Here the target is a band gap of 3.71 eV for Mg4TiSnO8 (F-43m), within 0.01 eV, and the quantity we vary is the shear strain between [110] and [001]. Calculations are done with r2SCAN in GPAW 26.7.0. Keep in mind that calculations are available only at 0, +1.5, +3 and +4.5 %, so the answer has to be one of these settings.

A first run at +3 % gives 3.65 eV. This is too low, and one run does not tell us which way to go. A second run at 0 % gives 3.76 eV.

Fitting a straight line to the last two results suggests +1.4 %. Rounding to the nearest available setting, we run +1.5 % and get 3.71 eV. The target is met within the tolerance, and the search is complete.